Adjusting the pressure to set the density of MgCdS2 (R-3m)

In this section, the pressure was sought at which the density of MgCdS2 (R-3m) reached 4.79 g/cm³ to within 0.03 g/cm³. The runs were made with r2SCAN in GPAW. Calculations could be performed at 0, 4, 8 and 12 GPa, and at these settings alone.

The search began at 4 GPa, where the value came out at 4.59 g/cm³. So far the result had been too low. It is known that pressure raises the density. The search therefore moved to 12 GPa, and this gave 4.92 g/cm³.

By a linear estimate through the last two points, the target lay at about 8.8 GPa. At 8 GPa, the nearest setting that could be used, the result was 4.77 g/cm³. It fell within the tolerance, so the search stopped at this point.